Dependence of the mean nearest-neighbour distance of SiO2 (rutile) on biaxial strain in the (001) plane

For SiO2 (rutile), the biaxial strain in the (001) plane is sought at which the mean nearest-neighbour distance equals 1.7716 Å, with a tolerance of 0.0005 Å. The values are obtained from calculations with PBE in the unnamed plane-wave code. The set of permitted settings comprises -2, -1, 0, +1 and +2 % and nothing beyond these.

The first run, at 0 %, gives 1.7739 Å. This value is too high, and a single run does not indicate in which direction to proceed. A second run is therefore made at −1 %, giving 1.7760 Å. A straight line fitted to the last two values meets the target at approximately +1.1 %. The run at +1 %, the setting closest to this estimate, returns 1.7715 Å. This value lies within the tolerance, and the search concludes.